A search among crystals that contain carbon for a given Young's modulus

One of 11 crystals that contain carbon with a Young's modulus of 80.1 GPa, within a tolerance of 10.0 GPa, is sought. The candidates are calculated in turn with SevenNet-0, using SevenNet 0.13.0. The table below lists the volume per atom of the candidates, as obtained in earlier calculations.

| candidate | structure | volume per atom (Å³) |
|---|---|---|
| Nb4CN3 | P-3m1 | 11.368 |
| Hf6TaNbC8 | C2/m | 12.228 |
| Si3GeSn2C4 | P3m1 | 14.530 |
| HfSi5C6 | P3m1 | 11.301 |
| ZrTaC | R3m | 15.423 |
| LaNbInC | P6_3mc | 19.728 |
| Zr4Hf2B5C | P3m1 | 14.214 |
| SiGeSnC3 | Cm | 13.072 |
| Zr6C5N | P-3m1 | 13.035 |
| ScNbInC | P6_3mc | 17.011 |
| Nb3Mo2CN4 | Amm2 | 10.866 |

In earlier results for crystals that contain carbon, the Young's modulus mostly falls as the volume per atom rises, a larger volume per atom going with a lower Young's modulus. This trend guides the selection.

The search begins with HfSi5C6, and its Young's modulus is found to be 211.9 GPa.

To lower the result, a crystal with a larger volume per atom is required, and Si3GeSn2C4, with 14.530 Å³, is selected. It gives 83.3 GPa.

This crystal meets the target of 80.1 GPa within the tolerance and is thus the one that was sought. The search required two runs.